## Finding the strain along [001] under uniaxial stress that gives InBN2 (P-4m2) a chosen density

The aim here is to find the strain along [001] under uniaxial stress that gives InBN2 (P-4m2) a density of 6.32 g/cm³, within 0.01 g/cm³. All runs use mBEEF, in VASP 6.6.1. Values can be obtained at -1.5, 0, +1.5 and +3 %, but not in between.

The first run, at 0 %, gives 6.40 g/cm³.

The result so far is too high. Since stretching a crystal usually lowers its density, the next setting is +3 %. It gives 6.33 g/cm³. This is within the tolerance. The search ends here.